**A screen of crystals of space group I4/m for a given minimum direct gap**

Target: a minimum direct gap of 2.819 eV ± 0.100 eV, sought among 9 crystals of space group I4/m. Each candidate is a separate r2SCAN calculation in VASP. The crystal structures had been relaxed beforehand with LDA, not with the method used for these calculations.

Known values of mean atomic mass for all candidates:

```
candidate    mean atomic mass (u)
Sr2ZrSnS2O4                    51
Ca2TaSbO6                      48
Sr2ZrHfS2O4                    57
Sr2TaBiO6                      66
Ca2TaBiO6                      57
Ca2TaAlO6                      38
TaPb2BiO6                      90
Ba2TaBiO6                      76
Li2LuCl5                       46
```

Among crystals of space group I4/m, a higher mean atomic mass has mostly gone with a smaller minimum direct gap in earlier results. The search used this as a guide.

1. The first candidate is TaPb2BiO6, with a minimum direct gap of 2.154 eV.
2. To bring the value up, a candidate with a lower mean atomic mass is needed. Sr2TaBiO6, whose mean atomic mass is 66 u, gives 2.916 eV.

This crystal is therefore the one sought, and the search ends here.